### Searching among crystals that contain lanthanum for a prescribed Young's modulus

Which of 8 crystals that contain lanthanum has a Young's modulus of 50.0 GPa, within 5.0 GPa? Calculations with MACE-MPA-0 in MACE answer this, one candidate at a time. The table below gives the mean nearest-neighbour distance of every candidate, taken from earlier calculations.

| candidate | mean nearest-neighbour distance (Å) |
|---|---|
| La2O3 (P-3m1) | 2.4411 |
| Ba3LaPb2 (Immm) | 3.5458 |
| LaLuScAlO6 (R3) | 2.0427 |
| KLaRu2O6 (Amm2) | 2.1261 |
| La3ScO6 (R3) | 2.2427 |
| LaLuSc2O6 (R3) | 2.1515 |
| La4AlGa3O12 (R-3) | 2.0585 |
| La4Sn2Pb (I-42d) | 3.2746 |

Earlier results for crystals that contain lanthanum show that those with a larger mean nearest-neighbour distance mostly have a lower Young's modulus. This guides the choice among the candidates.

Taking La4AlGa3O12 as the first candidate, we obtain a Young's modulus of 219.4 GPa.

This is too high, so a crystal with a larger mean nearest-neighbour distance comes next: La4Sn2Pb, whose mean nearest-neighbour distance is 3.2746 Å. It gives 57.4 GPa.

Since the result exceeds the target, we turn to a larger mean nearest-neighbour distance and take Ba3LaPb2, with 3.5458 Å, which gives 29.4 GPa.

Taken together, the results so far and the rule that guided the search place the wanted crystal at a mean nearest-neighbour distance between 3.2746 Å and 3.5458 Å. None of the candidates not yet computed falls within that interval, so the search ends here without a match. The closest result was that of La4Sn2Pb, at 57.4 GPa.